### Mean nearest-neighbour distance of TiSnS4 (I-4m2) as a function of pressure

This search determines the pressure that gives TiSnS4 (I-4m2) a mean nearest-neighbour distance of 2.435 Å within 0.002 Å. Each run is a PBE calculation in VASP 6.6.1. No runs can be made at settings other than 0, 1.5, 3 and 4.5 GPa.

The search begins at 0 GPa, which gives 2.447 Å. The last result is too high. Given that pressure usually brings the atoms closer together, the search moves to 1.5 GPa. This setting yields 2.434 Å. This is within the tolerance, and the search ends here.